The share of Al replaced by Ru at which LaAlO3 (R-3c) reaches a target distance to the site's neighbours

To find the share of Al replaced by Ru for which the distance to the site's neighbours of LaAlO3 (R-3c) is 2.033 Å (within 0.006 Å), I ran a series of r2SCAN calculations in the unnamed plane-wave code. Only 0, 7.14, 12.5 and 25 % can be used as settings.

The first run, at 7.14 %, gives 2.013 Å. The first result lies below the target. To find out which way to go, I made a second run at 0 % and obtained 1.903 Å. The last step went in the wrong direction, so I moved to the other side, to 25 %. It gives 2.033 Å. With 2.033 Å at 25 %, the target is met after three runs.